## Screening crystals with the half-Heusler structure for volume per atom

The aim is a crystal among 11 crystals with the half-Heusler structure whose volume per atom is 17.6 Å³, within 0.2 Å³. The volume per atom is obtained with AM05 in Quantum ESPRESSO for one candidate after another.

For each candidate, the mean atomic mass is known in advance:

```
candidate,mean atomic mass (u)
ZrCoAs,75.03
TiPdSi,60.79
VFeP,45.92
ZrCoSb,90.64
ZnHgAs,113.63
HfPdSi,104.33
ZrPdSi,75.24
ZnHgP,98.98
VRuSb,91.26
VOsSb,120.98
LiZnP,34.43
```

Earlier data on crystals with the half-Heusler structure show that the volume per atom is mostly larger where the mean atomic mass is higher. This holds for crystals with the half-Heusler structure and directs the search.

1. VOsSb comes first and gives a volume per atom of 18.1 Å³.
2. With the value too high, the next candidate is ZnHgAs, with a lower mean atomic mass (113.63 u). It yields 21.9 Å³.
3. The result for ZnHgAs moved away from the target, against the rule of thumb. So the mean atomic mass is not all that counts, and the search goes on. With the value too high, the next candidate is TiPdSi, with a lower mean atomic mass (60.79 u). It yields 16.3 Å³.
4. A straight line through the last two results puts the target at a mean atomic mass of about 73.06 u. ZrCoAs comes nearest among those left, at 75.03 u, and gives 15.9 Å³.
5. Contrary to the rule, ZrCoAs leads away from the target. The mean atomic mass alone does not decide the outcome, and the search continues. With the value too low, the next candidate is VRuSb, with a higher mean atomic mass (91.26 u). It yields 17.7 Å³.

VRuSb yields 17.7 Å³ and ends the search after five runs.